Of 12 crystals that contain zinc, one was sought with a transverse speed of sound of 1.76 km/s, within 0.01 km/s. The transverse speed of sound was calculated candidate by candidate, using bond-order in LAMMPS.

Listed below is the mean atomic mass of each candidate, known in advance.

```
candidate           mean atomic mass (u)
ZnCdTe2 (I-42d)                   108.25
ZnTe (zinc blende)                 96.49
ZnCdTe2 (R3m)                     108.25
ZnCd7Te8 (P3m1)                   117.07
Zn5CdTe6 (P31m)                   100.41
Zn2CdTe3 (C222_1)                 104.33
ZnCd2Te3 (Cm)                     112.17
ZnCdTe2 (P-4m2)                   108.25
ZnCd2Te3 (Cmc2_1)                 112.17
ZnCdTe2 (P3m1)                    108.25
ZnCd3Te4 (P-43m)                  114.13
Zn4CdTe5 (R3m)                    101.19
```

Earlier results for crystals that contain zinc showed that those with a higher mean atomic mass mostly had a lower transverse speed of sound. This guided the choice of candidates.

Run 1 was on ZnCdTe2 (I-42d). The transverse speed of sound came to 1.86 km/s.

Above target, so the search went to ZnCd7Te8, whose mean atomic mass of 117.07 u is higher. Result: 1.70 km/s.

A linear estimate gave a mean atomic mass of about 113.76 u for the target. Among the remaining crystals, ZnCd3Te4 (114.13 u) came nearest. It gave 1.76 km/s.

The value fell within the tolerance, so the search ended with this crystal.